This search targets a minimum direct gap of 3.11 eV, within 0.01 eV, for ZrIn2F6 (C2/m), varying the strain along [100] under uniaxial stress. All runs use PBEsol in CP2K. The crystal structures had been relaxed beforehand with r2SCAN. Runs can be performed at -2, -1, 0, +1 and +2 %, and at no other setting.

Run 1 is made at 0 % and gives 3.14 eV. Too high so far. The direction cannot be inferred from a single run, so the next run is at +1 %, with a result of 3.16 eV. Since the result moved away from the target, the next setting, -1 %, lies on the other side. It gives 3.11 eV. This meets the target within the tolerance. In total, three runs were needed.

Table of all runs, listed in the order in which they were carried out:

```
strain (%)  minimum direct gap (eV)
0                              3.14
1                              3.16
-1                             3.11
```